This search goes through 10 crystals of space group P222_1 to find a volume per atom of 21.060 Å³, within 0.600 Å³. One candidate is calculated at a time, using PBEsol in VASP 6.6.1.

For each candidate, the mean atomic mass is already available:

<table>
<tr><th>candidate</th><th>mean atomic mass (u)</th></tr>
<tr><td>HfSi2GeO8</td><td>36.27</td></tr>
<tr><td>MgZnCd2Se4</td><td>78.80</td></tr>
<tr><td>ScInAu2S4</td><td>85.24</td></tr>
<tr><td>AlGaCu2Se4</td><td>67.46</td></tr>
<tr><td>InTlAu2S4</td><td>105.17</td></tr>
<tr><td>MgZnCd2Te4</td><td>103.11</td></tr>
<tr><td>MgZnCd2S4</td><td>55.34</td></tr>
<tr><td>Mg4HfTiS8</td><td>41.43</td></tr>
<tr><td>GeSnS4</td><td>53.26</td></tr>
<tr><td>GaC2N</td><td>26.94</td></tr>
</table>

In crystals of space group P222_1, as earlier results show, the volume per atom mostly rises with the mean atomic mass: a higher mean atomic mass goes with a larger volume per atom. This guides the search.

1. The first candidate is MgZnCd2Te4. Its volume per atom comes out as 32.320 Å³.
2. The result is above the target. A crystal with a lower mean atomic mass is next, MgZnCd2S4 at 55.34 u, and it gives 22.691 Å³.
3. The last two results, on a straight line, point to a mean atomic mass of about 47.25 u. Among those left, Mg4HfTiS8 is closest with 41.43 u. Its result is 20.508 Å³.

This crystal is the one that was looked for, and the search ends after three runs.